We look for the share of Si replaced by Sn that brings the lattice parameter a of NiSi (P2_13) to 4.535 Å, allowing a deviation of 0.009 Å. The runs are r2SCAN+rVV10 calculations carried out in the unnamed plane-wave code. Calculations are available only at 0, 6.25, 12.5 and 25 %, so the answer has to be chosen from among these settings.

A first calculation at 25 % yields 4.630 Å. We started at one end of the available settings, and the value there is too high. Only the settings on the opposite side can help, so the next run uses 12.5 % and yields 4.540 Å. This meets the target of 4.535 Å within the tolerance, which ends the search.